### How we set the volume per atom of Cd2SeS (R3m) by changing the biaxial strain in the (0001) plane

What we set out to find was the biaxial strain in the (0001) plane that brought the volume per atom of Cd2SeS (R3m) to 25.981 Å³ within 0.040 Å³, using PBEsol calculations in GPAW 26.7.0. Only the settings -3, -2, -1 and 0 % are admissible for the calculations.

Our first try was at −3 %, which came out at 25.382 Å³.

At this point the value was too low. We knew that stretching a crystal usually gives it more volume, so we moved to −1 %, which gave 25.968 Å³.

That landed within the tolerance, which ended the search.